The search looks among 12 crystals of space group R-3 for one with a mean nearest-neighbour distance of 1.84 Å, within 0.03 Å. Each candidate is calculated in turn with LDA in SIESTA 5.4.2.

The table below gives the known mean atomic mass of every candidate.

| candidate | mean atomic mass (u) |
|---|---|
| TiZnCl6 | 41 |
| Li8VO6 | 13 |
| AsTe3H | 92 |
| Al2O3 | 20 |
| TiZnBr6 | 74 |
| TiZnI6 | 109 |
| YAlO3 | 33 |
| Li8TiO6 | 13 |
| Li8PtO6 | 23 |
| CdSiO3 | 38 |
| CsAlC2O6 | 28 |
| TiW2Se6 | 99 |

Earlier results for crystals of space group R-3 show that those with a higher mean atomic mass mostly have a larger mean nearest-neighbour distance. This trend guided the choice of candidates.

The first calculation, for Li8PtO6, gives 1.89 Å.

This is too high. A crystal with a lower mean atomic mass is next. This is Al2O3, with a mean atomic mass of 20 u. It gives 1.83 Å.

This crystal is the one sought. The search needed two runs in total.